The task is to find, among 12 films that contain germanium, one with an ionisation energy of 8.21 eV within 0.10 eV. Candidates are calculated one after another using PBEsol in the unnamed code. The following table gives the band gap for each candidate, as found in earlier calculations.

```
candidate           crystal structure                    film  band gap (eV)
Ge3TeSeS(11-20)                  P3m1                   7.9 Å            0.8
TiGeO4(010)                      Cmmm                  16.1 Å            1.1
Ga2GeTe(110)                    I-42d                  16.8 Å            0.5
ScGe2SbTe5(010)                    Cm                  11.9 Å            0.8
Si4GeC(11-20)                    P3m1                   3.6 Å            0.6
GeSnSb2Te5(010)                    Cm                  12.2 Å            0.5
Hg5Ge3Pb2S5(11-20)                  –  9 Å, Pb at the surface            0.6
Si3Ge(11-20)                      R3m        15.5 Å, H-capped            0.7
SrCoGe2O6(001)                   C2/c                   5.3 Å            0.3
GeO2(0001)                     P3_121                   9.5 Å            3.5
Ge2BiSbTe5(010)                    Cm                  12.1 Å            0.5
Mg2Ge(110)               antifluorite                  13.5 Å            0.3
```

Earlier results for films that contain germanium show that those with a larger band gap mostly have a higher ionisation energy, and we use this to guide the choice.

The search begins with Mg2Ge(110), for which the result is 3.88 eV. To bring the value up, we pick a crystal with a larger band gap: GeO2(0001), at 3.5 eV. This gives 8.25 eV. This is the crystal we were looking for, so the search stops here.